Among 14 crystals that contain gold, one with a bulk modulus of 165.9 GPa within 6.0 GPa is sought. r2SCAN calculations in the unnamed plane-wave code, one candidate at a time.

Below are the volumes per atom of all candidates, as calculated earlier.

| candidate | structure | volume per atom (Å³) |
|---|---|---|
| Mg2AgAu | P4/mmm | 17.7 |
| VAu3 | Cu3Au type | 17.1 |
| Au7Pt | Fm-3m | 17.2 |
| YAu | CsCl type | 23.0 |
| AlAu | R-3m | 16.8 |
| AgAu3 | Cu3Au type | 17.4 |
| InAu7O4 | C2/m | 18.6 |
| AuPd | P4/mmm | 16.2 |
| CuAuSn2 | P-3m1 | 20.6 |
| InAu2Sb | P-6m2 | 22.9 |
| AuPt7 | Fm-3m | 15.5 |
| AuRu | WC type | 15.5 |
| ScAuO2 | R-3m | 13.8 |
| AuPS4 | I-4 | 22.9 |

For crystals that contain gold, earlier results link a larger volume per atom mostly to a lower bulk modulus. The choice of candidates follows this.

For VAu3, the first candidate, bulk modulus is 131.3 GPa.

Since the result falls short, the next pick has a smaller volume per atom: AuRu at 15.5 Å³, yielding 229.4 GPa.

The value is above the target, so the next candidate has a larger volume per atom. This is AlAu (16.8 Å³), which gives 114.1 GPa.

A straight line through the last two results puts the target at a volume per atom of about 16.2 Å³. Nearest among those left is AuPd (16.2 Å³), giving 170.2 GPa.

Match found after four runs: this crystal meets 165.9 GPa within tolerance.